### Tuning the band gap of InF3 (ReO3 type) by biaxial strain in the (001) plane

Target: a band gap of 7.904 eV for InF3 (ReO3 type), within 0.020 eV. Setting varied: biaxial strain in the (001) plane. Method: G0W0@PBE in VASP 6.6.1. Before these calculations, all structures had been relaxed with r2SCAN. Keep in mind that the calculations are available at -3.6, -2.4, -1.2 and 0 % and at no other settings.

The first run, at 0 %, gives 7.588 eV.

We began at the edge of the range of settings, and the value fell short. The search can only continue on the remaining side, and the next candidate is −2.4 %, giving 7.907 eV.

That meets the target within the tolerance, which ends the search after two runs.